At which biaxial strain in the (100) plane does the density of Ti8Si5Ge3 (C2/m) reach 5.127 g/cm³, within 0.008 g/cm³? Calculations with PBE in Quantum ESPRESSO 7.5 answer this. Calculations are available only at the following settings: -3, -2, -1 and 0 %.

A first calculation at 0 % yields 5.038 g/cm³. So far the result is too low. It is known that stretching a crystal usually lowers its density. The search therefore continues with −1 % and obtains 5.068 g/cm³. The last two runs, joined by a straight line, point to about −3.0 %. The run at −3 %, the nearest setting, gives 5.149 g/cm³. A straight line through the last two runs reaches the target at about −2.5 %. The nearest available setting is −2 %, which gives 5.107 g/cm³. The search ends without a match. Settings −3 % and −2 % are neighbours, and their results enclose the target of 5.127 g/cm³, yet both miss the tolerance. Closest is −2 % at 5.107 g/cm³. Linear interpolation places the target near −2.5 %.